**Finding among crystals of four elements a crystal with a target effective electron mass**

The target was an effective electron mass of 0.26 mₑ, with a tolerance of 0.04 mₑ, and the candidates were 9 crystals of four elements. Each run used r2SCAN in VASP and covered a single candidate. The calculations started from structures that had been relaxed with PBE. Earlier calculations had given the band gap for every candidate. These values are collected in the following table.

```
candidate    structure  band gap (eV)
Zn2AlCuSe4       I-42m          1.283
Al4SbAsP2         Pmm2          0.857
Mg4SiGeO8         C2/m          3.828
Ba2SrTi3O9        Amm2          2.609
Mg3Cd3SeS5        P3m1          2.107
Li3TaTe4O12         P1          3.409
ZnCd3Se2S2          Pm          1.088
ZrTiGe2O6         Pmm2          1.941
Mg2ZrSiO6           R3          5.229
```

The choice was guided by earlier results for crystals of four elements: among them, a larger band gap mostly came with a larger effective electron mass. Starting with Ba2SrTi3O9, we found an effective electron mass of 0.82 mₑ. The last value exceeded the target, so Al4SbAsP2, with its smaller band gap of 0.857 eV, was calculated next, giving 0.28 mₑ. This crystal met the target within the tolerance, and the search ended after two runs.